This entry searches 11 crystals that contain tungsten for one with a shear modulus of 30.27 GPa, within 4.00 GPa. Each candidate is calculated in turn with SevenNet-0 in SevenNet 0.13.0. From earlier calculations, the candidates have the following values of formation energy.

| candidate | structure | formation energy (eV/atom) |
|---|---|---|
| Ta2WSi6 | C222 | −0.452 |
| CoW | WC type | 0.078 |
| TaWMoSi6 | Cm | −0.460 |
| Nb2VW3 | Cmmm | −0.162 |
| Ni2W | Cmcm | −0.162 |
| WMo2N3 | P6_3/mmc | −0.405 |
| TaWMoAs3 | P3m1 | −0.209 |
| CrWSi4 | Cmmm | −0.369 |
| WMo7N8 | Cm | −0.457 |
| TaW6 | Fmmm | −0.064 |
| Ti2V2WMo | C2/m | −0.106 |

Earlier results for crystals that contain tungsten show that those with a higher formation energy mostly have a lower shear modulus, which helps guide the choice.

The first candidate is Ni2W, and its shear modulus comes out as 59.36 GPa. Since the result is above the target, a crystal with a higher formation energy comes next. TaW6, at −0.064 eV/atom, gives 31.98 GPa. So this is the crystal in question, and the search stops after two runs.